# The pressure that gives TaNb3S8 (Imm2) a chosen lattice parameter a

The lattice parameter a of TaNb3S8 (Imm2) should come to 3.304 Å, within 0.002 Å. The pressure that achieves this is sought with rev-vdW-DF2 in VASP. Runs are possible only at 0, 1.5, 3 and 4.5 GPa.

A first calculation at 0 GPa returns 3.319 Å. The value so far is too high. Since pressure usually shortens the lattice parameters, the next setting is 3 GPa. It gives 3.288 Å. From the last two runs, a linear estimate gives roughly 1.5 GPa. 1.5 GPa is the nearest setting on offer, and it yields 3.303 Å. Here the search ends, since the result is within the tolerance.